# Looking through crystals of three elements for a wanted elastic constant C12

Candidates: 13 crystals of three elements. Wanted: an elastic constant C12 of 76.36 GPa, allowing 8.00 GPa. Each is calculated in turn with SevenNet-0 in SevenNet. Earlier calculations already give the volume per atom of every candidate. Listed below.

\begin{tabular}{lrr}
\hline
candidate & structure & volume per atom (Å³) \\
\hline
Li6AlIn5 & P3m1 & 19.8 \\
Zr6ZnPt & Pm-3 & 20.5 \\
InAuSn & P4/nmm & 25.6 \\
BaZrO2 & R3m & 21.0 \\
TaCoW2 & F-43m & 15.3 \\
FeNiTe2 & P-3m1 & 18.2 \\
MgHgS2 & R-3m & 24.8 \\
AlCuIr & P3m1 & 13.5 \\
Mg6CdSn & P4/mmm & 22.5 \\
TiNb3Ru4 & P4/mmm & 15.8 \\
MnAl4Cu & I422 & 15.2 \\
Ni2CuS4 & spinel & 15.5 \\
Si5Ge6C & P3m1 & 20.3 \\
\hline
\end{tabular}

Guide for the search: among crystals of three elements, the volume per atom and the elastic constant C12 have mostly moved in opposite directions in earlier results, a larger volume per atom going with a lower elastic constant C12.

The first crystal calculated is Si5Ge6C, giving 49.04 GPa. Going to a smaller volume per atom because the value is too low: FeNiTe2, volume per atom 18.2 Å³, result 74.68 GPa. This is the crystal sought (target 76.36 GPa). Search stopped after two runs.